## Search over biaxial strain in the (0001) plane for a target mean nearest-neighbour distance of Mn3Ni3AsP2 (P-6)

The aim was to find the biaxial strain in the (0001) plane at which the mean nearest-neighbour distance of Mn3Ni3AsP2 (P-6) reached 2.337 Å, within 0.005 Å. This was determined by calculations with SevenNet-0 in SevenNet. The calculations were restricted to -2.4, -1.2, 0, +1.2 and +2.4 %, and no other settings were available.

Starting at 0 %, the calculation gave a value of 2.295 Å.

The current value was too low, and because stretching a crystal usually moves its atoms apart, the search turned to the side this implied. At +2.4 % the result was 2.338 Å.

This value satisfied the tolerance set for the target, and the search finished after two runs in total.

Interpolated between the runs, a value of exactly 2.337 Å corresponded to about +2.34 %.